Among 10 crystals of space group Cm that contain selenium, the one with a band gap of 1.1 eV, within 0.1 eV, is sought. The band gap is calculated with r2SCAN in VASP for one candidate at a time. Values of formation energy from earlier calculations are given for each candidate in the following table.

| candidate | formation energy (eV/atom) |
|---|---|
| Zn2Cd3Se2S3 | -0.822 |
| HgPb3Se2S2 | -0.442 |
| Al3GaSe6 | -0.859 |
| Cd6TeSe5 | -0.713 |
| Cd6HgTe6Se | -0.531 |
| Sn4Se5S3 | -0.442 |
| Mg3Zn2Cd4Se9 | -1.006 |
| Cd3Pb9Te6SeS5 | -0.555 |
| In8CdHgSb8Se2 | -0.283 |
| Tl3AsSeS2 | -0.396 |

Earlier results for crystals of space group Cm that contain selenium show that those with a higher formation energy mostly have a smaller band gap. This is used to guide the choice of candidates.

As the first candidate, In8CdHgSb8Se2 is calculated, and its band gap comes out as 0.0 eV.

This result is below the target, so a crystal with a lower formation energy is taken next: Zn2Cd3Se2S3, whose formation energy is -0.822 eV/atom. It gives 1.5 eV.

A linear estimate from the last two results places the target near a formation energy of -0.678 eV/atom. The closest remaining candidate is Cd6TeSe5, at -0.713 eV/atom, which yields 0.8 eV.

The search was ended at this stage. According to the guiding rule and the values computed so far, a formation energy between -0.822 eV/atom and -0.713 eV/atom would be required. None of the untried candidates has a formation energy in that range. The closest value, 0.8 eV, was obtained for Cd6TeSe5.